### Matching a set density within crystals of space group P4/mmm

This entry identifies which of 10 crystals of space group P4/mmm has a density of 8.6 g/cm³, within 0.4 g/cm³. It calculates the density for one candidate at a time with PBE in Quantum ESPRESSO.

For every candidate, the mean atomic mass is already known and appears in the table.

```
candidate,mean atomic mass (u)
LiLaTi2O6,33.8
NbAlCo2,59.4
MnCd3O4,57.0
HgPd,153.5
FeCo2SnC,60.9
PtWMo2,142.7
Zn4P2S,50.8
RbSrIBr2,92.0
GaBi,139.4
BaSrTi2Se6,79.5
```

Among crystals of space group P4/mmm, a higher mean atomic mass mostly goes with a higher density, according to earlier results. The search uses this to choose candidates.

Starting with RbSrIBr2, the search obtains 3.3 g/cm³. The value is too low, so HgPd, with a higher mean atomic mass of 153.5 u, comes next and gives 14.1 g/cm³. Too high. A candidate with a lower mean atomic mass follows, namely GaBi at 139.4 u, and yields 8.7 g/cm³. With this match, the search concludes after three runs.